# Choice of thickness of a film with (11-20) faces for a required mean nearest-neighbour distance in TaNbC2 (P-6m2)

This memo tracks a search on TaNbC2 (P-6m2). The thickness of a film with (11-20) faces is varied until the mean nearest-neighbour distance is 2.095 Å within 0.002 Å. All runs use PBEsol in Quantum ESPRESSO. Runs are possible at 4.5, 6.1, 7.6 and 9.1 Å only.

At 7.6 Å, the first calculation gives 2.129 Å. The value is above target. To find the direction, we run at 9.1 Å. Result: 2.151 Å. That step moved away from the target. A run on the other side, at 4.5 Å, gives 2.095 Å. Result accepted: 4.5 Å, with 2.095 Å. Total: three runs.

For reference, each run is listed below in sequence.

| thickness (Å) | mean nearest-neighbour distance (Å) |
|---|---|
| 7.6 | 2.129 |
| 9.1 | 2.151 |
| 4.5 | 2.095 |